The target for SiO2 (P3_121) is a density of 2.704 g/cm³, within 0.009 g/cm³. The setting to find is the biaxial strain in the (0001) plane, and LDA calculations in VASP are used for it. Keep in mind that runs are restricted to 0, +1.2, +2.4 and +3.6 %.

A first run at +3.6 % comes out at 2.528 g/cm³. We are too low at the moment. Since stretching a crystal usually lowers its density, +1.2 % is the sensible next step. It comes out at 2.642 g/cm³. Drawing a straight line through the last two results gives roughly -0.1 %. The nearest setting we can use is 0 %, and it gives 2.699 g/cm³. That is within the tolerance, so the search stops here.